# Finding the pressure at which CsKMgSe2 (P-4m2) reaches a set density

For CsKMgSe2 (P-4m2), the density depends on the pressure. Runs with r2SCAN in VASP find the pressure that gives 3.617 g/cm³, within 0.020 g/cm³. The choice of setting is limited to 0, 1.5, 3 and 4.5 GPa.

At 0 GPa, the first run gives 3.437 g/cm³. Result so far: too low. From physics, pressure raises the density. The search therefore continues with 1.5 GPa, which gives 3.619 g/cm³. This is close enough. The search stops.